Tuning the band gap of NaLaSn2O6 (Fm-3m) by pressure

The aim is to find the pressure at which the band gap of NaLaSn2O6 (Fm-3m) reaches 2.89 eV, within 0.04 eV. Calculations with r2SCAN in VASP 6.6.1 are used to answer this. Because the runs were restricted to 0, 2.5, 5, 7.5 and 10 GPa, intermediate settings are not considered here.

For the first run, at 2.5 GPa, the value obtained is 2.69 eV.

Because the value falls short of the target and one run gives no direction, the next calculation is made at 5 GPa, with the result 2.88 eV. The result is close enough to the target value of 2.89 eV, so the search ends after two runs.